Which biaxial strain in the (0001) plane gives AlInS3 (R3c) a band gap of 2.62 eV? We accept results within 0.02 eV. The calculations use GPAW with HSE06@PBE. We did not relax the structures again. They had been relaxed with PBEsol before. Only a fixed set of settings can be used. These are -1, 0, +1 and +2 %.

The first setting is +1 %. It gives 2.51 eV. This lies below the target. A second run at +2 % shows the direction. It gives 2.38 eV. By a straight line through the last two runs, the target lies near +0.2 %. The nearest setting is 0 %. It yields 2.63 eV. This meets the target. The search is over after three runs.

The following table collects the runs described above. The first run made is at the top.

```
strain (%)  band gap (eV)
1                    2.51
2                    2.38
0                    2.63
```